# Progress on adjusting strain along [001] under uniaxial stress to bring the mean nearest-neighbour distance of Ga3SbAs2 (Cm) to a target value

At which strain along [001] under uniaxial stress does Ga3SbAs2 (Cm) reach a mean nearest-neighbour distance of 2.5121 Å, within 0.0008 Å? We settle this with PET-OMat-S calculations done in UPET. The calculations can be done at -1.6, -0.8, 0, +0.8 and +1.6 % and at no other settings.

At +1.6 %, the starting point, the result is 2.5283 Å. Our current value was too high. Physics helps here: stretching a crystal usually moves its atoms apart. That fixes the side of the next setting, +0.8 %, and the run there gave 2.5252 Å. The last step went the right way but not far enough, so the next run is at 0 %, further on. It gives 2.5219 Å. A straight line through the last two runs reaches the target at about -2.38 %. The nearest setting available is -1.6 %, and it gives 2.5117 Å. This result is inside the tolerance, so the search is complete.